This part searches for a value of the biaxial strain in the (100) plane that brings the strain normal to the plane of Ga3InN4 (Cm) to 0.28 %. Results within 0.05 % count as a match. The method is PBE, and the program is VASP 6.6.1. We were limited to runs at -1, -0.5, +0.5 and +1 %.

The first calculation is at +0.5 %. The result is -0.26 %. So far the result is too low. Since a crystal that is stretched in a plane usually gets thinner across it, the next setting should be -0.5 %. The run with -0.5 % gives 0.26 %. This result is within the tolerance of the target. The search ends here.